For MgZnCu6 (P4/mmm), we seek the biaxial strain in the (110) plane giving a mean nearest-neighbour distance of 2.546 Å, with a tolerance of 0.002 Å, from PBEsol calculations carried out in VASP. Calculations are available only at -1.6, -0.8, 0, +0.8 and +1.6 %.

At 0 %, the first calculation yields 2.560 Å. The value so far is too high. Since stretching a crystal usually moves its atoms apart, the next run used -1.6 %, which gave 2.535 Å. A straight line through the two most recent points meets the target near -0.90 %. The run at -0.8 %, the nearest possible setting, yields 2.547 Å. This result lies within the tolerance, which ends the search after three runs.